### Searching crystals that contain platinum for a target mean nearest-neighbour distance

Among 15 crystals that contain platinum, I look for a mean nearest-neighbour distance of 2.668 Å within 0.006 Å. Each candidate is calculated in turn with MEAM in LAMMPS 22 Jul 2025. The following table lists the mean atomic mass of all candidates, which is known beforehand.

| candidate | mean atomic mass (u) |
|---|---|
| NiPt (P2) | 126.9 |
| Cu2Pt (Immm) | 107.4 |
| Cu2Pt (C2/m) | 107.4 |
| Pt5Mo (Cm) | 178.6 |
| Ni2Pt (Cmmm) | 104.2 |
| Ni3Pt5 (Cmm2) | 143.9 |
| CoPt2 (I4/mmm) | 149.7 |
| Cu4Pt (R-3m) | 89.9 |
| Cu5Pt (P-3m1) | 85.5 |
| Ni3Pt (Cu3Au type) | 92.8 |
| Ni5Pt (P2/m) | 81.4 |
| Cu5Pt (C2/m) | 85.5 |
| Cu5Pt (P2/m) | 85.5 |
| Ni5Pt (Cmmm) | 81.4 |
| Cu2Pt (P-3m1) | 107.4 |

In earlier results for crystals that contain platinum, candidates with a higher mean atomic mass mostly showed a larger mean nearest-neighbour distance. I choose the next candidate accordingly.

A first calculation for Cu2Pt (P-3m1) yields 2.589 Å. The result falls short of the target. I therefore choose CoPt2, whose mean atomic mass is higher at 149.7 u, and obtain 2.672 Å. This crystal matches the target of 2.668 Å within the tolerance, so it is the one I was looking for. The search took two runs.